From a set of 13 films that contain indium, a crystal with a surface energy of 1.55 J/m², allowing a deviation of 0.04 J/m², is to be found. Each candidate is calculated individually in UPET 0.3.1 at the PET-OMAD-S level.

For each candidate, the mean nearest-neighbour distance obtained in earlier calculations is shown below.

| candidate | crystal structure | film | mean nearest-neighbour distance (Å) |
|---|---|---|---|
| SrIn3(0001) | P6_3/mmc | 7.5 Å | 3.203 |
| Ga2InN3(100) | Cmc2_1 | 14.9 Å | 1.951 |
| GaIn2As3(11-20) | P3m1 | 6.4 Å | 2.538 |
| Ga2In3As3P2(11-20) | R3m | 4.1 Å | 2.450 |
| In2PN(11-20) | P3m1 | 3.9 Å | 2.152 |
| Li5In4(11-20) | P-3m1 | 9.4 Å | 2.846 |
| GaInN2(010) | Cm | 10.1 Å | 1.961 |
| GaIn2(001) | I4/mmm | 12.6 Å | 3.068 |
| InAg2Au(11-20) | P3m1 | 9.0 Å | 2.758 |
| AlGa2In2As5(100) | Imm2 | 4.1 Å | 2.459 |
| YSc2InN4(100) | I4/mmm | 9.3 Å | 2.218 |
| Ga2In3AsP4(11-20) | R3m | 8.2 Å | 2.428 |
| GaIn2P3(100) | I-4m2 | 6.1 Å | 2.447 |

The choice of candidates is guided by earlier results for films that contain indium, in which a larger mean nearest-neighbour distance mostly goes with a lower surface energy.

For Li5In4(11-20), the first candidate, the calculated surface energy is 0.61 J/m².

This result is below the target, so a crystal with a smaller mean nearest-neighbour distance is taken next: Ga2InN3(100), whose mean nearest-neighbour distance is 1.951 Å. It gives 1.71 J/m².

A linear estimate from the last two results places the target near a mean nearest-neighbour distance of 2.081 Å. The closest remaining candidate is In2PN(11-20), at 2.152 Å, which yields 0.47 J/m².

Drawing a straight line through the last two points, the target should sit near a mean nearest-neighbour distance of 1.977 Å. GaInN2(010) is nearest among those left, with 1.961 Å, and comes out at 1.55 J/m².

This crystal is therefore accepted as the one looked for, and the search is concluded.